**Finding a crystal with a target maximum zone-centre phonon frequency without LO shift among crystals that contain arsenic**

The task is to pick, from 9 crystals that contain arsenic, a crystal whose maximum zone-centre phonon frequency without LO shift is 328 cm⁻¹, within 9 cm⁻¹. The maximum zone-centre phonon frequency without LO shift is computed with MACE-MPA-0 in MACE 0.3.16, one candidate after another.

Earlier calculations give the bulk modulus for every candidate, listed below.

| candidate | bulk modulus (GPa) |
|---|---|
| Al3BAs2P2 (Pmm2) | 92 |
| SrZn2SbAs (P3m1) | 48 |
| Ca2Mg4Bi3As (Cm) | 38 |
| Al8AsP7 (R3) | 81 |
| In3AsP2 (P3m1) | 63 |
| Li4Fe4As3P (Amm2) | 69 |
| Al2Ga5As5P2 (R3m) | 76 |
| Fe3Ir3AsP2 (Pm) | 204 |
| Rb5Sr2As3 (I4/mmm) | 17 |

Among crystals that contain arsenic, the earlier results show a trend: a higher bulk modulus mostly comes with a higher maximum zone-centre phonon frequency without LO shift. This tells us where to look. I started with Li4Fe4As3P, whose maximum zone-centre phonon frequency without LO shift comes out as 343 cm⁻¹. The value is above the target. A crystal with a lower bulk modulus is needed, so I took SrZn2SbAs (bulk modulus of 48 GPa), and it gives 166 cm⁻¹. The linear estimate from the last two results is a bulk modulus of roughly 67 GPa. In3AsP2, with 63 GPa, is the closest of those left, and its result is 322 cm⁻¹. This crystal matches the target within tolerance, which ends the search.